**How I picked one of the crystals that contain mercury for its Debye temperature**

To find which of 9 crystals that contain mercury reaches a Debye temperature of 169 K (within 2 K), I ran PBEsol in the unnamed code on one candidate after another. For each candidate, the mean nearest-neighbour distance is known from earlier calculations and is shown below.

```
candidate	mean nearest-neighbour distance (Å)
Cd2HgSeS2 (Imm2)	2.546
ZnHgSe2 (Pmn2_1)	2.489
HgS (zinc blende)	2.544
Li2HgSiSe4 (Aem2)	2.378
MgHg2Te3 (P3m1)	2.804
HgPbSeS (P4/mmm)	2.832
Hg3TeSeS (P3m1)	2.643
ZnHgTeSe (P3m1)	2.590
InAgHg2Te4 (I-42m)	2.771
```

Among crystals that contain mercury, a larger mean nearest-neighbour distance has mostly gone with a lower Debye temperature in earlier results. I relied on that when picking candidates. I began with MgHg2Te3. Its Debye temperature comes out at 144 K. That is too low. The next candidate has a smaller mean nearest-neighbour distance. It is ZnHgTeSe, at 2.590 Å, and it gives 170 K. This crystal is the one I was searching for.